Here the strain along [001] under uniaxial stress serves as the setting to be tuned. The goal is a volume per atom of 19.44 Å³ for ZnS (zinc blende), within 0.01 Å³, as calculated with r2SCAN in VASP 6.6.1. Only the settings -3, -2, -1 and 0 % are accessible in the calculations.

The first run, at 0 %, gives 19.54 Å³. The last result was too high. The correction follows from the fact that stretching a crystal usually gives it more volume. The next run was made at -2 %. This gave 19.44 Å³. This result lies within the tolerance, so the search ends here.